Setting the lattice parameter c of Ba3ZrTi2O9 (Cmm2) by variation of pressure

At which pressure does the lattice parameter c of Ba3ZrTi2O9 (Cmm2) reach 4.166 Å, within 0.007 Å? This is determined by calculations with PW91 in SIESTA 5.4.2. The available settings are limited to 0, 2.5, 5, 7.5 and 10 GPa.

The first run is made at 10 GPa. Result: 4.085 Å. The value so far is too low. Since pressure usually shortens the lattice parameters, the next setting was taken on the side this indicates: 5 GPa, which gave 4.145 Å. The last two runs, joined by a straight line, put the target near 3.2 GPa. At 2.5 GPa, the nearest available setting, 4.181 Å is obtained. The search ends without a match. 2.5 GPa and 5 GPa are adjacent settings whose results bracket the target of 4.166 Å, yet both fall outside the tolerance. 2.5 GPa comes closest, at 4.181 Å. Linear interpolation between them gives about 3.5 GPa for the target.